The task is to pick, from 12 films with (11-20) faces, the one whose surface energy is 1.940 J/m² within 0.040 J/m². We work through the candidates one by one, using PBEsol in GPAW.

The table below lists the mean nearest-neighbour distance of each candidate, taken from earlier calculations.

| candidate | crystal structure | film | mean nearest-neighbour distance (Å) |
|---|---|---|---|
| MnHgTeSe(11-20) | P3m1 | 4.4 Å | 2.5216 |
| SrSi2(11-20) | CdI2 type | 9.9 Å | 2.6675 |
| InAuTe2(11-20) | P3m1 | 6.8 Å | 2.7364 |
| InTlS2(11-20) | P6_3/mmc | 3.8 Å | 2.6412 |
| AlInAs2(11-20) | P3m1 | 4.1 Å | 2.4577 |
| Cs2O(11-20) | R-3m | 10.3 Å | 2.6668 |
| Ca2TeSe(11-20) | R3m | 4.7 Å | 2.7776 |
| GeSnSb2(11-20) | R3m | 9.7 Å | 2.7239 |
| SiSnC2(11-20) | R3m | 5.0 Å | 1.8413 |
| NaLaO2(11-20) | R-3m | 5.5 Å | 2.3182 |
| BiP(11-20) | R3m | 8.1 Å | 2.6850 |
| GaP(11-20) | wurtzite | 9.7 Å | 2.3494 |

When we look at earlier results for films with (11-20) faces, a larger mean nearest-neighbour distance tends to go with a lower surface energy. That gives us a sensible way to choose.

First up is SrSi2(11-20), for which we obtain 0.720 J/m². Since the value falls short, we look for a smaller mean nearest-neighbour distance. SiSnC2(11-20) has 1.8413 Å, and its result is 1.947 J/m². This crystal matches the target closely enough, and the search is complete.